## Screening crystals of space group Cmmm for a target formation energy

Target: a formation energy of −2.9716 eV/atom, within 0.1000 eV/atom, among 10 crystals of space group Cmmm. Candidates are calculated sequentially with PBEsol in VASP 6.6.1. For all candidates, the mean atomic mass is available in advance:

<table>
<tr><th>candidate</th><th>mean atomic mass (u)</th></tr>
<tr><td>TiNbPd14</td><td>101.92</td></tr>
<tr><td>Ir3RuSi8</td><td>75.20</td></tr>
<tr><td>Zr3HfC4</td><td>62.53</td></tr>
<tr><td>Al3PtRu2</td><td>79.69</td></tr>
<tr><td>NbMoSi4</td><td>50.20</td></tr>
<tr><td>TaAlS4</td><td>56.03</td></tr>
<tr><td>Zr3GeO8</td><td>39.52</td></tr>
<tr><td>ZrTiS4</td><td>44.56</td></tr>
<tr><td>Sr2OF2</td><td>45.85</td></tr>
<tr><td>YSc3InN5</td><td>40.86</td></tr>
</table>

The choice of candidate is guided by earlier results for crystals of space group Cmmm: in these, the mean atomic mass and formation energy mostly rise together, so a higher mean atomic mass points to a higher formation energy.

The calculation for NbMoSi4, the first candidate, yields a formation energy of −0.5747 eV/atom.

Since the value is too high, Zr3GeO8 is tried next because of its lower mean atomic mass of 39.52 u. Its result is −3.0102 eV/atom.

This is the crystal the search was looking for, so it ends here.